Among 9 crystals of space group F-43m, one with a density of 5.90 g/cm³ is sought, within 0.10 g/cm³. The candidates are calculated one by one with PBE in VASP 6.6.1. Each candidate has a known mean atomic mass. These values are listed here.

```
candidate  mean atomic mass (u)
PbS5                         61
ScSbTe4                     113
SiB5                         14
Zn3CuS4                      48
AlInH4                       24
Be3Te4                       77
MgSb4Se                      98
KBaLaWO6                     60
Ca2Se                        53
```

Earlier results for crystals of space group F-43m show a trend. Those with a higher mean atomic mass mostly have a higher density. This trend guides the choice of candidates.

The first candidate is Ca2Se. Its density comes out as 2.52 g/cm³. The last result is too low. A higher mean atomic mass should help, so ScSbTe4 (113 u) is calculated. It gives 6.39 g/cm³. A straight line through the last two results puts the target at a mean atomic mass of about 105 u. Of the crystals left, MgSb4Se comes nearest, with 98 u. It gives 5.83 g/cm³. The result is within the tolerance of the target. This crystal is the answer, found after three runs.